Share of Si replaced by Ge and the lattice parameter a of Si (diamond)

The search described here concerns the share of Si replaced by Ge at which the lattice parameter a of Si (diamond) attains 5.56 Å, allowing a deviation of 0.01 Å. It relies on calculations with Tersoff, run in LAMMPS 22 Jul 2025. For this purpose, computations are limited to the values 0, 37.5, 62.5, 75 and 100 %.

A first calculation is carried out at 0 % and returns 5.43 Å. Because the initial run employed an extreme setting and its result fell short of the target, the search can continue in one direction only. The setting 37.5 % is taken next and yields 5.51 Å. A straight line through the last two runs reaches the target at about 61 %. The nearest available setting is 62.5 %, which gives 5.57 Å. This value lies within the tolerance, and the search concludes.

The table that follows lists each run in the order in which it was made.

| share replaced (%) | a (Å) |
|---|---|
| 0 | 5.43 |
| 37.5 | 5.51 |
| 62.5 | 5.57 |